Target longitudinal speed of sound among crystals of space group R32

The task is to find, among 8 crystals of space group R32, a crystal with a longitudinal speed of sound of 5.957 km/s, within 0.100 km/s. Candidates are calculated one at a time with PBEsol in the unnamed plane-wave code.

Previously calculated values of volume per atom are as follows.

| candidate | volume per atom (Å³) |
|---|---|
| InPd5 | 15.274 |
| GaInSe3 | 23.329 |
| Al2W3Mo3 | 15.034 |
| ZnSnO3 | 11.389 |
| Cs12Br5Cl3O2 | 39.927 |
| GaInS3 | 19.922 |
| YScO3 | 12.854 |
| GaInO3 | 11.182 |

In earlier results for crystals of space group R32, the longitudinal speed of sound is mostly lower when the volume per atom is larger. This relation is used to select the next candidate.

1. Candidate 1 is InPd5, and the result is 4.651 km/s.
2. Too low. Moving to a smaller volume per atom, the next candidate is GaInO3 (11.182 Å³), with a result of 6.476 km/s.
3. Linear estimation from the last two results places the target near a volume per atom of 12.346 Å³. The closest remaining candidate is YScO3, at 12.854 Å³, which gives 7.431 km/s.
4. With YScO3, the result moved away from the target instead of toward it. The volume per atom evidently does not account for everything, and the search continues. With the result too high, the search turns to a larger volume per atom. Al2W3Mo3, with 15.034 Å³, gives 5.971 km/s.

This crystal therefore meets the criterion, and the search stops after four runs.